### Finding the pressure at which Ti2AlC (P6_3/mmc) reached a chosen density

The aim of this part was to find the pressure at which the density of Ti2AlC (P6_3/mmc) reached 4.35 g/cm³, within 0.02 g/cm³. To answer this, calculations were run with PBEsol in GPAW 26.7.0. We were able to run the calculations at 0, 5, 10 and 15 GPa and at no other settings.

At 15 GPa, the first calculation gave 4.47 g/cm³. At this point the value was too high. From physics, pressure raises the density. Following this, 5 GPa was run next and gave 4.23 g/cm³. A linear estimate from the last two runs put the target at about 10.0 GPa. The closest setting available was 10 GPa, and the run there gave 4.35 g/cm³. As this was close enough to 4.35 g/cm³, the search was finished.